The target is a minimum direct gap of 1.945 eV for Si (diamond), within 0.030 eV. The setting to vary is shear strain between [001] and [110]. Each run uses PBEsol in Elk. The settings at which a calculation may be performed are restricted to 0, +1.5, +3 and +4.5 %.

The search begins at 0 %. There the value is 2.521 eV.

The first run used a setting at one end of the range. Its result was too high. Only settings on one side remain. The next run uses +1.5 %. It gives 2.353 eV.

A straight line through the last two runs reaches the target at about +5.1 %. The nearest available setting is +4.5 %. It gives 1.955 eV.

This result is within the tolerance. In total the search used three runs.

Here are all the runs described above. They are listed in the order they were made.

```
strain (%),minimum direct gap (eV)
0,2.521
1.5,2.353
4.5,1.955
```